Al2Co4Si3Ge (Cm): setting the density through the choice of pressure

To find the pressure at which Al2Co4Si3Ge (Cm) has a density of 6.11 g/cm³ (within 0.02 g/cm³), I ran a series of optPBE-vdW calculations in VASP. Please keep in mind that only 0, 5, 10 and 15 GPa can be computed. Intermediate settings are not accessible.

At 15 GPa, the calculation gives 6.26 g/cm³.

Because pressure raises the density, and the current value is too high, the appropriate next step is 10 GPa. The run there gives 6.11 g/cm³.

That is close enough to the target of 6.11 g/cm³, and the search concludes after two runs.